Calculations with PET-MAD-S 1.6 in UPET are made for one candidate after another, to find which of 10 crystals with the cubic Laves structure has a transverse speed of sound of 2.65 km/s within 0.07 km/s. The table below lists the mean nearest-neighbour distance for each candidate, taken from earlier calculations.

| candidate | mean nearest-neighbour distance (Å) |
|---|---|
| BaPt2 | 2.9884 |
| LaRh2 | 2.8667 |
| NbZn2 | 2.6478 |
| MgAg2 | 2.8981 |
| NaAu2 | 2.9421 |
| Au2Pb | 3.0144 |
| V2W | 2.5982 |
| SrPt2 | 2.9255 |
| Au2Bi | 3.0055 |
| TaV2 | 2.6546 |

The choice is guided by earlier results for crystals with the cubic Laves structure: in these, a larger mean nearest-neighbour distance mostly accompanies a lower transverse speed of sound.

For the first candidate, Au2Pb, the transverse speed of sound is found to be 0.90 km/s.

This is too low, so a crystal with a smaller mean nearest-neighbour distance is taken next: V2W, whose mean nearest-neighbour distance is 2.5982 Å. It gives 2.64 km/s.

The crystal therefore meets the requirement, and the search stops after two runs.